Search among crystals of three elements for a target band gap

This search goes through 11 crystals of three elements to find a band gap of 4.47 eV within 0.20 eV. The calculations use optB88-vdW in Quantum ESPRESSO, one candidate at a time. Structure relaxation had been done separately with PBEsol.

The candidates and their known mean atomic masses are listed below.

\begin{tabular}{lr}
\hline
candidate & mean atomic mass (u) \\
\hline
ZrNb5N6 (P-6m2) & 53.32 \\
Ga3AlN4 (P-43m) & 36.52 \\
Al3GaO6 (R3) & 24.67 \\
Sc2GaN3 (P-3m1) & 33.61 \\
MgZnTe2 (R3m) & 86.22 \\
Ti7C3N4 (I4mm) & 30.51 \\
Hf2Nb2N3 (R3m) & 83.54 \\
TaNbO5 (Pmn2\_1) & 50.55 \\
Si2GeO6 (C222) & 24.98 \\
Nb4CN3 (Imm2) & 53.21 \\
HfTi3O8 (Cmmm) & 37.51 \\
\hline
\end{tabular}

We rely on a trend found in earlier results for crystals of three elements. A higher mean atomic mass there mostly comes with a smaller band gap. This trend informs which candidate to try.

The first calculation, for MgZnTe2, gives 1.32 eV.

The result is below the target. A lower mean atomic mass is chosen next: TaNbO5, with 50.55 u, which gives 2.16 eV.

The value lies below the target. The next choice is Al3GaO6, with a lower mean atomic mass of 24.67 u. It gives 4.94 eV.

From a straight line through the last two results, the target lies at a mean atomic mass of about 29.05 u. The next candidate is Ti7C3N4, with 30.51 u. Its result is 0.00 eV.

Drawing a straight line through the last two results gives a mean atomic mass near 25.23 u. Si2GeO6, with a mean atomic mass of 24.98 u, is the nearest candidate left and yields 4.59 eV.

This crystal is the one that was sought. Its value matches the target of 4.47 eV within the tolerance.